The task is to find the share of Mn replaced by Zn that brings the mean nearest-neighbour distance of MnS (rock salt) to 2.482 Å within 0.002 Å. I use LDA in the unnamed code for each run. I can only carry out calculations at 0, 25, 50, 75 and 100 % and at no other setting.

I start at 75 %, which gives 2.478 Å. Too low. I need a second run to see which way to move, and at 25 % I obtain 2.435 Å. Wrong direction. I switch to the other side, at 100 %, and find 2.483 Å. This satisfies the tolerance, so no further run is needed.